The effective electron mass of NaScO2 (R-3m) depends on the biaxial strain in the (0001) plane, and PBEsol runs in Quantum ESPRESSO 7.5 are used to find where it reaches 1.16 mₑ, within 0.01 mₑ. Only the settings -1, 0, +1 and +2 % are supported for runs.

The initial run is made at 0 % and gives 1.11 mₑ. The result lies below the target. To find the direction, a second run at +1 % is needed, and it gives 1.16 mₑ. This value is close enough to the target, and the search stops here.